The goal is a crystal with a lattice parameter a of 7.72 Å, within 0.10 Å, from among 8 crystals of space group Pm that contain nitrogen. Each candidate is computed separately using SevenNet-0+D3(BJ) in SevenNet.

Known values of mean atomic mass for the candidates are listed below.

| candidate | mean atomic mass (u) |
|---|---|
| Al4GaInN6 | 31.38 |
| GaAlN2 | 31.18 |
| Hf2Ti2Br3N4Cl | 65.33 |
| Al2GaN3 | 27.62 |
| Al2InN3 | 35.13 |
| Hf2Ti2BrN4Cl3 | 57.92 |
| HfTiBrN2Cl | 61.62 |
| Al5Ga3N8 | 28.51 |

For crystals of space group Pm that contain nitrogen, earlier results indicate that the lattice parameter a is mostly larger where the mean atomic mass is higher. This serves as a guide.

For the first candidate, Al2GaN3, the calculated lattice parameter a is 5.41 Å.

A value below the target calls for a higher mean atomic mass. The choice is Hf2Ti2BrN4Cl3, whose mean atomic mass is 57.92 u, and its result is 7.97 Å.

Since the value is too high, the search moves to a lower mean atomic mass. Al4GaInN6, with 31.38 u, gives 5.53 Å.

This is too low, so a crystal with a higher mean atomic mass is next: Al2InN3, with 35.13 u. It gives 5.64 Å.

The search ends without a match. From the results so far and the rule guiding the search, the wanted crystal should have a mean atomic mass between 35.13 u and 57.92 u. None of the untried candidates falls in that interval. The closest result was that of Hf2Ti2BrN4Cl3, at 7.97 Å.